We seek, among 10 crystals of space group I4/mmm, a crystal whose density is 13.132 g/cm³, to within 0.300 g/cm³. Candidates are calculated one after another with PBEsol in the unnamed plane-wave code. For each candidate, the mean atomic mass is known in advance, as listed below.

| candidate | mean atomic mass (u) |
|---|---|
| Cu2PtRh | 106.27 |
| Ba2MnCu2Se2O2 | 71.85 |
| Ca2GeO4 | 30.97 |
| Ba2ZnH6 | 38.45 |
| Sr2AlO4 | 38.03 |
| Ta3NbC4 | 85.47 |
| CuPb2H6 | 53.78 |
| Cu2PdH2 | 47.11 |
| Si | 28.09 |
| In4Ag3 | 111.84 |

Earlier work on crystals of space group I4/mmm shows a common tendency. Those with the higher mean atomic mass mostly also have the higher density. The next candidate is chosen with this in mind. The search starts with CuPb2H6. The result is 8.484 g/cm³. This is too low, so a crystal with a higher mean atomic mass comes next. It is Ta3NbC4, with a mean atomic mass of 85.47 u, and it gives 12.951 g/cm³. This value is close enough to the target of 13.132 g/cm³. The search among the crystals ends here.